This entry documents a search for the strain along [010] under uniaxial stress at which GaHO2 (Pnma) attains a volume per atom of 8.123 Å³ (tolerance 0.005 Å³), using PBEsol in VASP 6.6.1. Results exist for the settings -0.75, 0, +0.75 and +1.5 % only. Intermediate settings were not computed.

The first run, at 0 %, gives 8.151 Å³.

As stretching a crystal usually gives it more volume, and the value obtained so far was too high, the search continued with −0.75 %. The result was 8.120 Å³. This is within the tolerance, and the search ends here.